# Determination of the biaxial strain in the (10-10) plane that gives PdMoGe (P-62m) a specified in-plane stress

To establish the biaxial strain in the (10-10) plane that gives PdMoGe (P-62m) an in-plane stress of 4.9 GPa, within 0.6 GPa, a series of PBE calculations is run in Quantum ESPRESSO. Calculations are available only at -3, -1.5, +1.5 and +3 %.

The first run, at +1.5 %, gives 3.6 GPa. The value obtained so far is too low. Since more stretching needs more tensile stress, the next setting is +3 %, which gives 6.7 GPa. No available setting meets the target. The results for the adjacent settings +1.5 % and +3 % bracket 4.9 GPa, yet both fall outside the tolerance. The nearest result is that of +1.5 %, namely 3.6 GPa, and a straight line between the two results reaches the target at roughly +2.1 %.